The task is to find, among 12 crystals that contain aluminium, one with an effective electron mass of 0.16 mₑ to within 0.02 mₑ. Candidates are calculated one by one with PBE in GPAW 26.7.0. Structural relaxation had been carried out earlier with PBEsol. The following table gives, for each candidate, the band gap as found in earlier calculations.

```
candidate   structure  band gap (eV)
LuAlGa2O6          R3          3.242
AlGa2As2P        P3m1          1.047
ZnAl2SiN4          Pm          2.466
AlGaInN3           Cc          1.360
AlGa7As6P2         Cm          0.904
ScAl3Ga2N6         Cm          3.151
LuAl2BiO6      P4/mmm          2.468
Lu2ScAlO6      P4/mmm          2.680
YScAlInN4        Pmm2          1.292
AlInP2          P-4m2          1.629
ScAl2InO6          R3          3.537
LiAlO2           R-3m          6.470
```

For crystals that contain aluminium, earlier calculations indicate that the effective electron mass is mostly larger where the band gap is larger. The selection of candidates follows this trend. The first candidate is ScAl3Ga2N6, with an effective electron mass of 0.45 mₑ. The value lies above the target, so AlGa7As6P2, whose band gap of 0.904 eV is smaller, is calculated next, giving 0.07 mₑ. Drawing a straight line through the two latest results gives a band gap of roughly 1.436 eV. AlGaInN3, with 1.360 eV, is nearest among those remaining and returns 0.17 mₑ. With the target of 0.16 mₑ met within the tolerance, the search ends here, after three runs, with this crystal.